The longitudinal speed of sound of crystals that contain titanium and the choice of a crystal

Calculations with PET-OMat-S in UPET are used to find which of 12 crystals that contain titanium has a longitudinal speed of sound of 6.697 km/s, within 0.200 km/s. They are made for one candidate at a time.

The mean atomic mass is already known for all candidates. It is listed in the following table.

```
candidate     structure  mean atomic mass (u)
TiNbC2           P4/mmm                  41.2
TiMoC            I4_1md                  51.9
TiAlIrRu           P4mm                  92.0
ZrTi2CN2           I4mm                  37.8
TiCoRuMo           Pmmm                  76.0
TiTaWC3            C2/m                  74.8
SrTiMnSe4          Imma                  72.3
TiAlAg         P6_3/mmc                  60.9
TiAl3CoNiRh2       Amm2                  56.5
Ti3VSi8            Amm2                  34.9
TiPtGe2          Pmc2_1                  97.1
HfTiN2           P4/mmm                  63.6
```

For crystals that contain titanium, previous results indicate that the mean atomic mass and the longitudinal speed of sound tend to move in opposite directions, those with a higher mean atomic mass mostly having a lower longitudinal speed of sound. We use this to pick candidates.

We begin with TiAlIrRu and obtain 5.772 km/s. Too low. Following the rule of thumb, we choose TiTaWC3, whose mean atomic mass of 74.8 u is lower, and find 6.794 km/s. With this, the crystal that matches the target of 6.697 km/s has been found.